The mean nearest-neighbour distance of ScBiTe2S (single layer) was calculated with Quantum ESPRESSO at the PBEsol level for several values of the biaxial strain in its plane, until a value of 2.870 Å was reached within 0.001 Å. No runs are possible at settings other than 0, +1, +2 and +3 %.

A first run at +3 % gave 2.890 Å. The value obtained so far was too high. Since stretching a crystal usually moves its atoms apart, the search moved to +2 %, which gave 2.880 Å. From a straight line through the two most recent points, the target is expected at about +1.0 %. The run at +1 %, the nearest available setting, yielded 2.871 Å. This is within the tolerance, and the search was therefore ended.